# Screening crystals of three elements by minimum optical phonon frequency

Among 8 crystals of three elements, one with a minimum optical phonon frequency of 70.40 cm⁻¹, within 5.00 cm⁻¹, was sought. Candidates were calculated one after another with SOGGA11 in VASP 6.6.1. Values of volume per atom for all candidates were available from earlier calculations and are tabulated below.

```
candidate  structure  volume per atom (Å³)
Ba2AuP       Heusler                  31.3
Mg3BN3        P4/mmm                  10.7
ScInN2        P4/nmm                  12.1
V2SnC       P6_3/mmc                  14.2
B3PN2           Imm2                   7.5
InAlN2         P-4m2                  12.8
Sr2AuP       Heusler                  28.2
Ca2AuP       Heusler                  23.9
```

The choice of candidates followed a trend seen in earlier results for crystals of three elements: where the volume per atom was larger, the minimum optical phonon frequency was mostly lower.

First, Mg3BN3 was calculated. Its minimum optical phonon frequency came out as 142.29 cm⁻¹. The result lay above the target. The next candidate, V2SnC, had a larger volume per atom (14.2 Å³) and gave 65.59 cm⁻¹. This was the crystal sought, and the search for 70.40 cm⁻¹ ended after two runs.